The task is to find a share of Se replaced by Te for Sn4Se3S5 (R3m). At that share of Se replaced by Te, the longitudinal speed of sound should be 3.3 km/s, within 0.1 km/s. Calculations with PBE in the unnamed code answer this. The settings at which a calculation may be performed are restricted to 0, 33.3, 66.7 and 100 %.

The first result is 3.7 km/s. It comes from the run at 0 %.

An end setting was tried first, and the value was too high. The remaining settings all lie on one side of it. Next comes 66.7 %, which gives 3.3 km/s. The target is 3.3 km/s, and this is within the tolerance. We stop here.